Target: an electron affinity of 3.29 eV, within 0.06 eV, among 10 films that contain strontium. Each candidate is calculated in turn using PBE in VASP.

Below is the band gap of each candidate, taken from earlier calculations.

| candidate | crystal structure | film | band gap (eV) |
|---|---|---|---|
| SrLiSbS3(001) | P2_1/c | 12.1 Å | 1.818 |
| SrMgCdP2(0001) | – | 15 Å, Mg at the surface | 1.103 |
| SrMg2Bi2(11-20) | P-3m1 | 9.7 Å | 0.696 |
| SrZrTiPbO6(100) | I-4 | 8.6 Å | 2.528 |
| SrCd2Sb2(11-20) | P-3m1 | 4.8 Å | 1.295 |
| Sr2H3I(11-20) | P-3m1 | 8.5 Å | 2.569 |
| SrCaCu2Sb2(11-20) | P-3m1 | 4.5 Å | 0.987 |
| SrZn2As2(11-20) | P-3m1 | 8.5 Å | 0.773 |
| BaSrCl4(110) | – | 10 Å, Sr at the surface | 4.563 |
| SrZn2Sb2(11-20) | P-3m1 | 6.8 Å | 0.566 |

Earlier results for films that contain strontium show that those with a larger band gap mostly have a smaller electron affinity, which guides the choice.

First comes SrCaCu2Sb2(11-20). Its electron affinity is 2.98 eV. As the value is below the target, SrZn2Sb2(11-20) is chosen next for its smaller band gap of 0.566 eV. It yields 3.24 eV. The result is close enough to the target, and the search among crystals stops here.